The pressure at which the lattice parameter c of ReWSe2S2 (P-6m2) attains 11.8692 Å, within 0.0200 Å, was located by means of LDA calculations in SIESTA. Runs are available at 0, 2, 4 and 6 GPa and at no other settings.

The search started at 0 GPa, where the value obtained was 12.0514 Å. The value obtained so far was too high. Since pressure usually shortens the lattice parameters, the next run used 4 GPa, which gave 11.7319 Å. The last two results, joined by a straight line, point to about 2.3 GPa. A calculation at the nearest available setting, 2 GPa, gave 11.8604 Å. With this value inside the tolerance, the search was concluded.